Using the unnamed code with r2SCAN, I determine at which biaxial strain in the (010) plane the mean nearest-neighbour distance of Mg2Zn2CdTe5 (Imm2) is 2.7428 Å, to within 0.0020 Å. The protocol allows runs at -1.5, -0.75, 0, +0.75 and +1.5 % and at no other settings.

My first calculation is at 0 %, with a result of 2.7318 Å. The last run left the value too low. Given that stretching a crystal usually moves its atoms apart, the next setting should be +0.75 %. With it I get 2.7378 Å. I estimate the target at about +1.37 % with a straight line through the previous two runs. Running at +1.5 %, the nearest setting, I obtain 2.7435 Å. The result lies within the tolerance. I end the search after three runs.